Looking through crystals that contain copper for a suitable effective electron mass

The task is to find which of 10 crystals that contain copper comes to an effective electron mass of 0.65 mₑ, allowing 0.02 mₑ. The candidates are calculated with PBEsol in the unnamed code, one at a time. The following table shows the band gap of the candidates, which is known from earlier calculations.

| candidate | structure | band gap (eV) |
|---|---|---|
| CdCu2SiSe2S2 | Fmm2 | 0.73 |
| MgCu2SiSe4 | I-42m | 0.78 |
| Cu2HgSiS4 | I-42m | 0.50 |
| CuScO2 | R-3m | 2.19 |
| Al5CuO8 | Pmna | 0.30 |
| Al3CuAs2Se2 | P-4m2 | 0.92 |
| LiTa2CuO6 | R-3 | 0.97 |
| Na2LiCuTe2 | P-6m2 | 0.72 |
| Ga2CuPSeS | C222_1 | 0.32 |
| Al2GaInCu4O8 | C2/m | 1.23 |

The choice of candidates was guided by a trend seen in earlier results for crystals that contain copper: those with a larger band gap mostly have a larger effective electron mass.

The first calculation is for LiTa2CuO6 and gives 0.61 mₑ.

This is too low, so the next candidate has a larger band gap: Al2GaInCu4O8, with 1.23 eV. It gives 0.56 mₑ.

Against the rule of thumb, Al2GaInCu4O8 gives a value further from the target. So the band gap is only a rough guide, and more candidates are tried. Since the result is below the target, a crystal with a larger band gap is chosen next. This is CuScO2, whose band gap is 2.19 eV, and it gives 0.64 mₑ.

The result is within the tolerance, which means this crystal is the answer, found after three runs.